For Cu3Ge (P-6m2), the task is to find the biaxial strain in the (0001) plane at which the volume per atom equals 13.28 Å³ to within 0.02 Å³. The runs below are PBE calculations done in VASP. Keep in mind that the settings are fixed in advance. Only -1.5, -0.75, 0, +0.75 and +1.5 % can be used.

The first run, at 0 %, gives 13.54 Å³. We know that stretching a crystal usually gives it more volume. With the current value too high, this points to -0.75 % as the next setting, which gives 13.41 Å³.

If we draw a straight line through the last two results, it meets the target at roughly -1.50 %. We use the closest setting, -1.5 %, and obtain 13.29 Å³. With this result close enough to 13.28 Å³, the search ends after three runs.

The runs discussed above are gathered in the following table, listed in the order they were carried out.

```
strain (%)	volume per atom (Å³)
0	13.54
-0.75	13.41
-1.5	13.29
```